Which of the films that contain lead meets the electron affinity requirement

This memo describes a search among 11 films that contain lead for a crystal whose electron affinity is 3.79 eV, within 0.08 eV. Each candidate is calculated in turn with HSE06 in VASP. The structures used here come from an earlier relaxation with PBEsol. The following table gives the band gap of the candidates, based on earlier calculations.

```
candidate          crystal structure                     film  band gap (eV)
PbCl2(110)                  fluorite                    4.9 Å           4.63
SnPbSeS(11-20)                   R3m                   10.5 Å           0.76
CdPb3S4(11-20)                  R-3m                    6.1 Å           0.88
Pb4TeSe2S(110)                  P4mm                    6.1 Å           1.62
CdPbTe2(11-20)                  R-3m                    8.8 Å           1.12
PbS(110)                   rock salt                   12.5 Å           1.60
Sn2Pb3Te3Se2(010)               Imm2                    9.4 Å           0.78
Ge2Pb3Te5(11-20)                   –  11 Å, Ge at the surface           0.37
Pb2SeS(110)                     P4mm                   18.4 Å           1.38
Ba2PbSe3(001)                      –   9 Å, Ba at the surface           1.84
SrPbF4(001)                        –   8 Å, Sr at the surface           5.90
```

In earlier results for films that contain lead, the band gap and the electron affinity mostly move in opposite directions, so that a larger band gap tends to mean a smaller electron affinity. The candidates are picked with this in mind.

Starting with Ba2PbSe3(001), the calculated electron affinity is 2.24 eV. Since the value is too low, the next choice is Ge2Pb3Te5(11-20), with a smaller band gap of 0.37 eV. The result is 4.43 eV. A linear estimate puts the target at a band gap of about 0.80 eV. Of the remaining crystals, Sn2Pb3Te3Se2(010) comes closest with 0.78 eV, and its calculation gives 3.60 eV. A linear estimate from the last two results places the target near a band gap of 0.69 eV. The closest remaining candidate is SnPbSeS(11-20) (0.76 eV), which gives 3.81 eV. That value is close enough to 3.79 eV, so this crystal is the one sought, found after four runs.